A search over the strain along [001] under uniaxial stress for a chosen volume per atom of Sc6CdB2Sb (P4/mmm)

Using PBEsol in VASP, we seek the strain along [001] under uniaxial stress for which the volume per atom of Sc6CdB2Sb (P4/mmm) comes to 20.150 Å³, allowing a tolerance of 0.030 Å³. Runs were possible at 0, +1.2, +2.4 and +3.6 % and at no other settings, which limits the question to these points.

The first run, at 0 %, gives 19.643 Å³. The value so far was too low. Because stretching a crystal usually gives it more volume, the next run used +1.2 %, which gave 19.814 Å³. A straight line through the last two runs reaches the target at about +3.6 %. The nearest available setting is +3.6 %, which gives 20.155 Å³. The result falls within the tolerance, which ends the search after three runs.